The task is to find, among 9 crystals of four elements, a crystal with a maximum zone-centre phonon frequency without LO shift of 645.40 cm⁻¹, within 10.00 cm⁻¹. Each candidate is calculated in turn with MACE-MPA-0 in MACE 0.3.16.

Earlier calculations give the volume per atom of each candidate, listed below.

| candidate | structure | volume per atom (Å³) |
|---|---|---|
| Na2GaInS4 | I-4 | 25.50 |
| NbMnAlCo | F-43m | 13.29 |
| NaLaSO | P4/nmm | 19.98 |
| Li2TaSbO6 | P4/m | 11.62 |
| Ti4VCN4 | Immm | 9.43 |
| YTlSn2O6 | I-42m | 13.65 |
| KZr2BiSe6 | P4/mmm | 28.67 |
| CeGdCuO4 | Cmcm | 13.21 |
| Zr3Ta3Al2C4 | P3m1 | 14.42 |

In earlier results for crystals of four elements, volume per atom and maximum zone-centre phonon frequency without LO shift mostly move in opposite directions: a larger volume per atom tends to mean a lower maximum zone-centre phonon frequency without LO shift.

For Zr3Ta3Al2C4, the first candidate, we obtain 630.83 cm⁻¹. The value falls short, so we look for a smaller volume per atom. YTlSn2O6 has 13.65 Å³ and gives 640.47 cm⁻¹. This crystal is the one we were looking for, and the search stops here.